### Volume per atom of Ba2ZrTiO6 (Fm-3m) as a function of strain along [001] under uniaxial stress

The question considered here is at which strain along [001] under uniaxial stress the volume per atom of Ba2ZrTiO6 (Fm-3m) reaches 13.352 Å³, to within 0.010 Å³. It is answered by calculations with LDA in VASP 6.6.1. The available settings are restricted to 0, +1, +2 and +3 %, and no intermediate values can be computed.

The first run, at 0 %, gives 13.205 Å³. At this stage the result is too low. It is known that stretching a crystal usually gives it more volume, and the search therefore moves to +2 %, where the value is 13.351 Å³. The result is thus close enough to the target, and the search is complete after two runs.